Problem: determine the strain along [100] under uniaxial stress that gives KNbO3 (Amm2) a transverse strain of −0.468 % ± 0.090 %. Method: PBE, as run in VASP 6.6.1. The setting can take only the values -2, -1, +1 and +2 %, and each run uses one of these.

At −1 %, the starting point, the result is 0.469 %. The value so far is too high. Since a crystal that is stretched in one direction usually shrinks across it, the next setting is +1 %, which gives −0.410 %. The result lies within the tolerance of the target value, and the search stops after two runs.